We searched for the pressure that brings the volume per atom of Ag4TeSe (Pc) to 20.379 Å³ within 0.020 Å³, using PBEsol in VASP. No setting other than 0, 0.5, 1 and 1.5 GPa can be run.

Starting at 0 GPa, we obtain 20.664 Å³. The value so far is too high. Since pressure lowers the volume per atom, the next setting is 0.5 GPa, which gives 20.519 Å³. A straight line through the last two runs reaches the target near 0.98 GPa. The nearest available setting, 1 GPa, gives 20.383 Å³. That is within tolerance, so no further run is needed. The search took three runs.